### Setting the static permittivity of Al2O3 (R-3c) through the biaxial strain in the (0001) plane

The task is to find the biaxial strain in the (0001) plane at which Al2O3 (R-3c) has a static permittivity of 10.3, within 0.1. I use PBE calculations in VASP for it. The available runs cover -3.6, -2.4, -1.2 and 0 %, with nothing in between.

Starting at 0 %, I get a value of 10.8. The first run was made at an extreme of the available settings, and the value obtained was too high. Only the settings on one side therefore remain, and -2.4 % is taken next. It gives 9.9.

Going by a straight line through the last two points, the target lies at about -1.3 %. So I take -1.2 %, the nearest setting, which gives 10.3. That result is close enough to 10.3, and the search ends after three runs.

I put all the runs described so far into the following table, in the order I made them.

| strain (%) | static relative permittivity |
|---|---|
| 0 | 10.8 |
| -2.4 | 9.9 |
| -1.2 | 10.3 |